Using RPBE in VASP, we vary the thickness of a film with (11-20) faces for ZrTiCS (R3m) until its work function comes to 3.435 eV, within 0.009 eV. We took the structures as relaxed with PBE and did not relax them again. Runs are possible only at the following settings: 5, 6.7, 8.4 and 10 Å.

At 8.4 Å, the first result is 3.264 eV. This is too low, and one run does not tell us which way to go. A second run at 5 Å gives 3.432 eV. The result lies within the tolerance, and the search is done after two runs.